The question is at which biaxial strain in the (110) plane the mean nearest-neighbour distance of Ba2TiSnO6 (P4/mmm) reaches 2.192 Å, within 0.002 Å, and PBE calculations in VASP 6.6.1 are used to find it. The choice is restricted to -3, -2, -1 and 0 %, since those are the only settings at which runs can be made.

A first calculation at -1 % comes out at 2.182 Å. Because stretching a crystal usually moves its atoms apart, a result that is too low points toward 0 %. Running that setting gives 2.192 Å. The result is within the tolerance, which ends the search after two runs.